Among 12 point defects in crystals that contain silicon, which one has a maximum gap near the Fermi level of 1.80 eV, to within 0.06 eV? Each candidate is calculated in turn with PBEsol, using GPAW. Earlier calculations give the distance to the site's neighbours of each candidate, as listed in the table below.

| candidate | crystal structure | defect | mean distance to neighbours (Å) |
|---|---|---|---|
| Si9Ge5 | R3m | Bi-doped, cell of 42 atoms | 2.686 |
| SiGe5C6 | P31m | B-doped, cell of 36 atoms | 2.002 |
| Si7Ge5 | R3 | Sb-doped, cell of 24 atoms | 2.596 |
| SiGe | P3m1 | Sb-doped, cell of 48 atoms | 2.628 |
| SiGe5Sn3C9 | P31m | In-doped, cell of 36 atoms | 2.156 |
| SiPbS3 | R3c | 12.5% Bi | 2.571 |
| Si3Ge5Sn2 | C2 | Sb-doped, cell of 30 atoms | 2.654 |
| TiSi4C5 | Cm | B-doped, cell of 30 atoms | 1.734 |
| Zn2SiGeP4 | I-4 | Sn-doped, cell of 32 atoms | 2.475 |
| SiC | wurtzite | S-doped, cell of 36 atoms | 2.225 |
| TiSiC2 | P3m1 | 11.1% Bi | 2.197 |
| Si5SnC6 | Cm | Al-doped, cell of 24 atoms | 1.996 |

Previous work on point defects in crystals that contain silicon shows that a larger distance to the site's neighbours mostly comes with a smaller maximum gap near the Fermi level, which gives us a sensible order in which to try the candidates.

We start with Sn-doped Zn2SiGeP4. Its maximum gap near the Fermi level is calculated to be 1.06 eV. The result is below the target, so we move to a crystal with a smaller distance to the site's neighbours. We choose TiSiC2 with 11.1% Bi (2.197 Å), which gives 0.82 eV. The result for TiSiC2 with 11.1% Bi moved away from the target, against the rule of thumb, so the distance to the site's neighbours is not all that matters. The search continues. To bring the value up, we pick a crystal with a smaller distance to the site's neighbours: Al-doped Si5SnC6, at 1.996 Å. This gives 1.85 eV. That is within the tolerance, so the search ends here after three runs.